Here is our question. At which strain along [001] under uniaxial stress does the phonon-limited electron mobility at 300 K of ZnS (zinc blende) reach 440.90 cm²/(V s), within 0.60 cm²/(V s)? We answer it with r2SCAN calculations in VASP 6.6.1. Mobilities combine HSE06 bands (VASP) with GGA electron–phonon couplings (Quantum ESPRESSO). Keep in mind that only a few settings are available. They are -3, -2, -1 and 0 %.

First we try -3 %. We obtain 451.68 cm²/(V s). The first run sat at one end of the range of settings, and its result came out too high. That leaves settings on one side only. The next run, at -2 %, gives 447.57 cm²/(V s). A straight line through the two latest points crosses the target at roughly -0.4 %. So we go to 0 %, the nearest setting. This gives 440.62 cm²/(V s). This is within the tolerance. So the search stops here.